The volume per atom of Ti (P6/mmm) as a function of strain along [0001] under uniaxial stress: locating a target value

Using PBEsol in the unnamed plane-wave code, we search for the strain along [0001] under uniaxial stress at which the volume per atom of Ti (P6/mmm) equals 16.579 Å³, give or take 0.010 Å³. Calculations are available only at -1.5, -0.75, 0, +0.75 and +1.5 %, so the answer has to be one of these settings.

Starting at 0 %, we find 16.471 Å³.

With the value too low, the relevant fact is that stretching a crystal usually gives it more volume. Accordingly the next run uses +0.75 %, giving 16.545 Å³.

Moving in the same direction again, to +1.5 %, gives 16.619 Å³.

No available setting meets the tolerance. The neighbouring settings +0.75 % and +1.5 % bracket 16.579 Å³, yet both miss it. +0.75 % comes closest, with 16.545 Å³, and linear interpolation puts the target at roughly +1.09 %.